**Locating a desired formation energy among crystals of space group Pm-3m that contain oxygen**

Which of 10 crystals of space group Pm-3m that contain oxygen comes to a formation energy of -1.4183 eV/atom, within 0.1000 eV/atom? Calculations with MACE-MPA-0 in MACE, made one candidate at a time, answer this.

I list below the mean nearest-neighbour distance of the candidates, as known from earlier calculations.

| candidate | mean nearest-neighbour distance (Å) |
|---|---|
| Y3ScO | 2.6499 |
| Y3AlO | 2.5766 |
| Li8Te3O | 2.4260 |
| Sr3ZnO | 2.8078 |
| Ce3ZrO8 | 2.2913 |
| ZrHf3O8 | 2.2027 |
| Zr3HfO8 | 2.2135 |
| Ba3ZnO | 2.9797 |
| Na3IO | 2.5752 |
| Ca3ZnO | 2.6256 |

Among crystals of space group Pm-3m that contain oxygen, a larger mean nearest-neighbour distance has mostly gone with a higher formation energy in earlier results. This guided the choice of candidates.

I began with ZrHf3O8, which gave -3.6066 eV/atom.

To bring the value up, I chose Y3ScO, whose mean nearest-neighbour distance is larger at 2.6499 Å. Its result was -1.1857 eV/atom.

From the last two results, a linear estimate pointed to a mean nearest-neighbour distance of about 2.6069 Å. Among the remaining candidates, Ca3ZnO was closest, with 2.6256 Å, and its result was -1.2775 eV/atom.

The value was too high. Y3AlO has a smaller mean nearest-neighbour distance (2.5766 Å) and gave -1.4265 eV/atom.

That places the crystal within the tolerance, and the search among the candidates ended there.